# Searching crystals that contain ruthenium for a specified elastic constant C12

Among 16 crystals that contain ruthenium, one with an elastic constant C12 of 128.37 GPa to within 5.00 GPa is sought. Candidates are calculated one after another, using SevenNet-l3i5 in SevenNet.

Values of formation energy for the candidates, as obtained in earlier calculations, are collected below.

```
candidate	structure	formation energy (eV/atom)
Zn3Ru2	P4_132	-0.09
NiPtRu2Si8	R3m	-0.42
Al3Cu3Ru2	P-6m2	-0.16
Al2Co3Ru3	P-6m2	-0.14
KCeRu2O6	P4/mmm	-1.68
Ba2RuSnO6	Fm-3m	-1.91
TiAgRu2	Heusler	0.06
CoNiPtRu3	P4mm	0.13
GdNiRuSi2	I-4m2	-0.87
AgRu3Si2	P6/mmm	-0.02
CuAgIrRu	P4mm	0.16
Ru4SiPb	P-6m2	0.29
CoNiRuGe6	P3m1	-0.19
TiCo2RuSi8	P4/mmm	-0.39
NiRuGe4	R-3m	-0.20
PtRu5	R32	0.01
```

For crystals that contain ruthenium, earlier results indicate that the elastic constant C12 is mostly higher where the formation energy is higher. This trend is used to select the next candidate.

The search begins with CoNiPtRu3, which gives 190.65 GPa. As the result lies above the target, TiCo2RuSi8 is chosen next for its lower formation energy of −0.39 eV/atom. It yields 92.01 GPa. The last two results, taken on a straight line, reach the target at a formation energy of approximately −0.20 eV/atom. The candidate closest to this value is NiRuGe4 (−0.20 eV/atom), for which the result is 130.16 GPa. This meets the target within the tolerance, and the crystal sought is thus identified.